Search for a target volume per atom among crystals that contain tellurium

Among 10 crystals that contain tellurium, one with a volume per atom of 20.3 Å³ within 0.7 Å³ is sought. Candidates are calculated one after another using PBE in VASP.

The following table gives the known mean atomic mass of every candidate.

| candidate | mean atomic mass (u) |
|---|---|
| TiSiTe4 (Cmmm) | 97.7 |
| SrCaTe2 (R-3m) | 95.7 |
| Ti3Mo2Te3 (P4mm) | 89.8 |
| TeO2 (fluorite) | 53.2 |
| CdTe (P4/nmm) | 120.0 |
| Be4TeSe3 (P-43m) | 50.1 |
| Be4Te (Im-3m) | 32.7 |
| MgNi3Te4 (P-3m1) | 88.8 |
| Mo2Te (antifluorite) | 106.5 |
| MnBe3Te4 (P-43m) | 74.0 |

Earlier calculations on crystals that contain tellurium indicate that mean atomic mass and volume per atom mostly rise together: a higher mean atomic mass usually accompanies a larger volume per atom. The candidates are chosen accordingly. The initial calculation, for Be4Te, yields 17.2 Å³. The value lies below the target. The search therefore moves to TeO2, with a higher mean atomic mass of 53.2 u, and obtains 12.9 Å³. With TeO2, the result moves away from the target, which shows that the mean atomic mass is not all that counts. The search is continued. Since the result is too low, MgNi3Te4 is chosen next for its higher mean atomic mass (88.8 u). Its calculation yields 20.4 Å³. With its result inside the tolerance, this crystal is the one sought, and no further candidates are examined.